Adjusting the pressure until MgAl2O4 (spinel) has the wanted volume per atom

At what pressure does MgAl2O4 (spinel) reach a volume per atom of 9.44 Å³, to within 0.01 Å³? I run PBEsol calculations in VASP 6.6.1 to answer that. The available runs cover 0, 1.5, 3 and 4.5 GPa, with nothing in between.

The first result, at 0 GPa, is 9.51 Å³.

So far the value comes out too high. I choose 1.5 GPa next because pressure lowers the volume per atom, and it gives 9.44 Å³.

That result is close enough to 9.44 Å³, and the search ends after two runs.